Adjusting the strain along [001] under uniaxial stress to set the uniaxial stress of Fe3C (Pnma)

At which strain along [001] under uniaxial stress does the uniaxial stress of Fe3C (Pnma) reach 4.0 GPa, within 0.4 GPa? Calculations with PBE in VASP answer this. We are restricted to the settings -2, -1, +1 and +2 %, since these are the only ones for which calculations can be run.

At −2 %, the starting point, the result is −3.9 GPa.

The value so far is too low. Since more stretching needs more tensile stress, the next setting lies on the side that corrects this, and it is +1 %. It gives 2.0 GPa.

A straight line through the last two runs reaches the target at about +2.0 %. The nearest setting available is +2 %, which gives 4.0 GPa.

That is within the tolerance, and the search stops here.